Biaxial strain in the (001) plane required for a given minimum direct gap of PbTe (rock salt)

The question is which biaxial strain in the (001) plane gives PbTe (rock salt) a minimum direct gap of 0.550 eV, allowing 0.010 eV. It is settled by WC calculations in FLEUR. The geometries used here come from an earlier relaxation with PBEsol. Of all possible settings, only -3, -1.5, 0, +1.5 and +3 % are covered by calculations.

The search begins at 0 %, with a result of 0.632 eV. Too high, and with only one point the trend is unknown. A run at −3 % gives 0.428 eV. The last two runs, joined by a straight line, point to roughly −1.2 %. −1.5 % is the closest setting available and yields 0.551 eV. That result meets the target of 0.550 eV within the tolerance, so no further runs are needed.

All runs are collected in the following table, in the order carried out.

| strain (%) | minimum direct gap (eV) |
|---|---|
| 0 | 0.632 |
| −3 | 0.428 |
| −1.5 | 0.551 |